Which of 12 crystals of three elements has a Debye temperature of 420.3 K, within 30.0 K? We calculate the Debye temperature one candidate at a time with PBEsol in the unnamed plane-wave code.

Known values of the mean nearest-neighbour distance, from earlier calculations, are as follows:

```
candidate          mean nearest-neighbour distance (Å)
AgInTe2 (R3m)                                     2.74
Al2SbAs (P3m1)                                    2.52
TaNbMo4 (Cmmm)                                    2.73
MgHg2Te3 (P3m1)                                   2.80
Ru4SiGe3 (R3)                                     2.42
NbMo3N4 (P-6m2)                                   2.16
Ba2Nb2O7 (C2/m)                                   1.99
SrSnS2 (P2_1/c)                                   2.70
Al6CuW (P4/mmm)                                   2.71
ThRu2Ge2 (I4/mmm)                                 2.60
Si3SnO8 (Immm)                                    1.80
TaMoC2 (P-6m2)                                    2.20
```

The choice is guided by earlier results for crystals of three elements: where the mean nearest-neighbour distance is larger, the Debye temperature is mostly lower.

The first result, for ThRu2Ge2, is 336.6 K. To raise the value, the next candidate has a smaller mean nearest-neighbour distance. This is Al2SbAs at 2.52 Å, giving 321.5 K. With Al2SbAs, the result moved away from the target despite its mean nearest-neighbour distance. The mean nearest-neighbour distance is therefore not all that counts, and we continue. Since the value is below the target, we turn to Ru4SiGe3, with a smaller mean nearest-neighbour distance of 2.42 Å. It returns 426.3 K. The target is met by Ru4SiGe3, at 426.3 K.